**Target maximum zone-centre vibration frequency of Zn2TeSe (P2) and the corresponding share of Te replaced by S**

Calculations with r2SCAN in the unnamed plane-wave code were used to find the share of Te replaced by S at which Zn2TeSe (P2) attains a maximum zone-centre vibration frequency of 280 cm⁻¹, within 2 cm⁻¹. Only the values 0, 33.3, 66.7 and 100 % can be sampled in the calculations.

The first run, at 66.7 %, gave 286 cm⁻¹. The result exceeds the target. Since one run cannot indicate the direction, a further run was made at 0 %, which yielded 221 cm⁻¹. With the target enclosed by the runs at 0 % and 66.7 %, the setting 33.3 % was chosen in between. It yielded 277 cm⁻¹. The search was concluded without success. Neighbouring settings 33.3 % and 66.7 % give results on either side of 280 cm⁻¹, but outside the tolerance. A linear estimate puts the target at roughly 44 %, while the best available result is 277 cm⁻¹, for 33.3 %.